Locating a crystal of specified maximum zone-centre phonon frequency without LO shift among crystals that contain indium

Candidates are drawn from 10 crystals that contain indium, and for each in turn the maximum zone-centre phonon frequency without LO shift is calculated with PET-MAD-S 1.6 in UPET 0.3.1. The aim is a value of 743.8 cm⁻¹, within 20.0 cm⁻¹.

The candidates and their known mean atomic masses are listed here.

```
candidate	mean atomic mass (u)
InPt3 (Cu3Au type)	175.01
Ga2In3As5 (Imm2)	85.85
Al3Ga2InSb6 (Cm)	88.81
SrIn3 (Cu3Au type)	108.02
Al2InAsP2 (Imm2)	50.94
Al2InPN2 (P3m1)	37.96
GaIn4Sb2As3 (R3m)	99.73
CuInS2 (C2/m)	60.62
Al2InCuO4 (P-6m2)	37.04
AlIn6P7 (R3m)	66.62
```

Among crystals that contain indium, a higher mean atomic mass has mostly gone with a lower maximum zone-centre phonon frequency without LO shift in earlier results, and the choice is guided by this.

The first calculation, for Al2InCuO4, yields 773.5 cm⁻¹. With the result above the target, Al2InPN2 follows, having a mean atomic mass of 37.96 u, which is higher. Its result is 730.3 cm⁻¹. This crystal meets the target within the tolerance and is the one sought, found after two runs.